We search 10 crystals that contain silicon for a bulk modulus of 51 GPa, within 4 GPa, calculating one candidate at a time with MACE-MPA-0 in MACE. The next table collects the volume per atom for each candidate, as found in earlier calculations.

| candidate | volume per atom (Å³) |
|---|---|
| NiIr3Si8 (Pmmm) | 15.1 |
| La4Mn3RuSi4 (Pmm2) | 21.2 |
| Pd4SiGe3 (Pm) | 16.0 |
| Pd3Pt3Si2Ge (P-6) | 15.0 |
| Si3Sn (P-4m2) | 24.0 |
| PdPt2RuSi2Ge2 (Pm) | 15.5 |
| TiNiPd2Si4 (Pm) | 14.3 |
| ZrTiSi3Ge (C2) | 15.7 |
| HfSiC2 (P3m1) | 13.2 |
| Si8GeSn2Pb (Cm) | 24.4 |

Earlier results on crystals that contain silicon point to a trend: where the volume per atom is larger, the bulk modulus is mostly lower. This trend guides the choice.

First we calculate Pd4SiGe3, which gives a bulk modulus of 116 GPa.

Too high. A larger volume per atom should help, so we try La4Mn3RuSi4 (21.2 Å³) and get 50 GPa.

So this is the crystal we want. The search takes two runs in total.